Among 12 crystals that contain niobium, one with a density of 7.0 g/cm³, within 0.2 g/cm³, is sought. Candidates are calculated one at a time with PBEsol in VASP 6.6.1. The table gives the mean atomic mass, already known, for every candidate.

```
candidate             mean atomic mass (u)
Nb2SiAs (P6_3/mmc)                    72.2
TaNbSe3 (Pm)                         102.2
KLiNb2S6 (R32)                        42.4
Ti2Ta2NbRu5 (P4/mmm)                 105.6
TiTaNb2Si4 (Pmm2)                     65.9
Ti2NbMoC4 (Cmm2)                      41.6
NbAlCN (P4/mmm)                       36.5
Hf4TaNb2C7 (Cm)                       83.2
Ta2Nb2PN3 (C2)                        77.6
Ta2NbC3 (P3)                          81.8
TiNbW2O8 (P2/m)                       53.0
Ta5NbCo2S12 (P321)                    75.0
```

Among crystals that contain niobium, those with a higher mean atomic mass have mostly had a higher density in earlier results, and the choice of candidates follows this.

Ti2Ta2NbRu5 comes first and gives 11.7 g/cm³. Too high. Next is TiTaNb2Si4, whose mean atomic mass is lower at 65.9 u, giving 7.1 g/cm³. With the result inside the tolerance of the target, this crystal is the one sought. The search took two runs.